# Tuning the density of ZrSnPb2O6 (R3m) through the pressure

The aim of this part of the work was to locate the pressure for which the density of ZrSnPb2O6 (R3m) equals 8.920 g/cm³ within a tolerance of 0.020 g/cm³. The calculations were carried out with PET-OMAD-S in UPET. Since runs are possible only at 0, 2.5, 5 and 7.5 GPa, the answer is restricted to these values.

The first calculation, at 0 GPa, gives 8.477 g/cm³.

It is known that pressure raises the density. As the current result was too low, this pointed to 2.5 GPa as the next setting, and the run there gave 8.639 g/cm³.

Drawing a straight line through the last two points suggests that the target is reached at roughly 6.8 GPa. At the nearest available setting, 7.5 GPa, the calculation yields 8.928 g/cm³.

This value lies within the tolerance, so the search was complete after three runs.